The question is which of 12 crystals of space group I4/mmm has a density of 7.9 g/cm³ within 0.3 g/cm³. To answer it, we calculate the density with r2SCAN in VASP 6.6.1, taking the candidates one by one.

For each candidate the mean atomic mass is already known, as the following table shows.

| candidate | mean atomic mass (u) |
|---|---|
| Ti4CN2 | 33.07 |
| SiPb2O4 | 72.35 |
| ScAg3Cl4F2 | 54.84 |
| TiPt8 | 178.72 |
| Ca2SnO4 | 37.55 |
| Cs2Sr2BrCl5 | 69.82 |
| InO | 65.41 |
| BaIr2B2 | 108.68 |
| Li3In | 33.91 |
| Ag5Cl4F | 70.01 |
| Ba2SnO4 | 65.34 |
| Sr2SnO4 | 51.14 |

Our choice is guided by earlier results for crystals of space group I4/mmm, in which a higher mean atomic mass mostly went along with a higher density.

Our first choice is Cs2Sr2BrCl5, for which we obtain 3.1 g/cm³.

Since the value is too low, the search turns to a higher mean atomic mass, choosing BaIr2B2 (108.68 u). It gives 10.1 g/cm³.

As the last result is too high, we pick SiPb2O4, whose mean atomic mass of 72.35 u is lower, and find 9.2 g/cm³.

Since the result is too high, Ag5Cl4F comes next. Its mean atomic mass of 70.01 u is lower. The calculation gives 5.5 g/cm³.

At this point the search can go no further. The rule we have followed, together with what the calculations have shown, puts the mean atomic mass of the wanted crystal somewhere between 70.01 u and 72.35 u, yet none of the remaining candidates lies there. Of everything computed in the four runs, the value for SiPb2O4 came closest, at 9.2 g/cm³.